For Zr2HfTi2N5 (Immm), the biaxial strain in the (001) plane is changed until the density is 7.91 g/cm³, within 0.01 g/cm³. All runs are done with PET-OMat-S in UPET 0.3.1. Only the values -1, -0.5, 0, +0.5 and +1 % can be sampled in the calculations.

The search begins at 0 %, which gives 7.86 g/cm³. The last value was too low. It is known that stretching a crystal usually lowers its density. This points to −1 % as the next setting. The run gave 7.95 g/cm³.

A straight line through the last two runs reaches the target at about −0.56 %. The nearest available setting is −0.5 %, which gives 7.91 g/cm³. With 7.91 g/cm³ at −0.5 %, the target of 7.91 g/cm³ is met. In total, three runs were made.